Among 11 crystals that contain lead, a crystal with a minimum direct gap of 1.619 eV within 0.080 eV is sought. The candidates are calculated one after another with WC in Elk 10.4.9. The calculations were carried out on structures that had already been relaxed with PBE.

The mean atomic mass is already known for each candidate and is listed in the following table.

| candidate | structure | mean atomic mass (u) |
|---|---|---|
| PbTe | rock salt | 167.40 |
| CsPbF3 | cubic perovskite | 79.42 |
| PbS | rock salt | 119.63 |
| PbSe | rock salt | 143.09 |
| PbTiO3 | cubic perovskite | 60.61 |
| Ba2PbO4 | I4/mmm | 77.98 |
| ZrTiPb2O6 | P4/mmm | 64.95 |
| Pb2SeS | R-3m | 131.36 |
| PbTe | zinc blende | 167.40 |
| CaHgPbSe3 | P-6 | 114.13 |
| HfPbO3 | cubic perovskite | 86.74 |

Earlier results for crystals that contain lead show that those with a higher mean atomic mass mostly have a smaller minimum direct gap. This trend was used to guide the choice of candidates.

1. For Pb2SeS, the first crystal calculated, the minimum direct gap comes out as 0.356 eV.
2. This result is too low, so a crystal with a lower mean atomic mass is taken next: Ba2PbO4, with a mean atomic mass of 77.98 u. It gives 1.510 eV.
3. The value is too low, and ZrTiPb2O6, having a lower mean atomic mass of 64.95 u, is therefore examined. It gives 1.658 eV.

The target of 1.619 eV is reached within the tolerance, and the search was completed after three runs with this crystal.